Which of 9 crystals of the WC type has a lattice parameter c of 3.456 Å, within 0.040 Å? We calculate the lattice parameter c one candidate at a time with r2SCAN in VASP.

Known values of mean atomic mass for all candidates:

| candidate | mean atomic mass (u) |
|---|---|
| TiS | 40 |
| RuRe | 144 |
| NbAs | 84 |
| TiTe | 88 |
| TaAl | 104 |
| CuIr | 128 |
| TiSe | 63 |
| HfN | 96 |
| MoAs | 85 |

The choice is guided by earlier results for crystals of the WC type: where the mean atomic mass is higher, the lattice parameter c is mostly larger as well. First up is TiTe: 3.638 Å. With the result too high, we turn to NbAs, which has a lower mean atomic mass (84 u). Result: 3.458 Å. Here the search ends, since this is the crystal that was looked for.